**Finding the biaxial strain in the (0001) plane that gives MgZn (WC type) a set Fermi velocity**

We look for the biaxial strain in the (0001) plane that brings the Fermi velocity of MgZn (WC type) to 11.085 ×10⁵ m/s, to within 0.020 ×10⁵ m/s, with PBE calculations run in FLEUR. The calculations use structures relaxed previously with LDA. Calculations are limited to the settings -0.75, 0, +0.75 and +1.5 %.

Starting point: 0 %, giving 10.980 ×10⁵ m/s. Since one run cannot tell which way raises the value, the next run is at +0.75 %, giving 11.093 ×10⁵ m/s. The result is close enough to 11.085 ×10⁵ m/s, and the search ends here.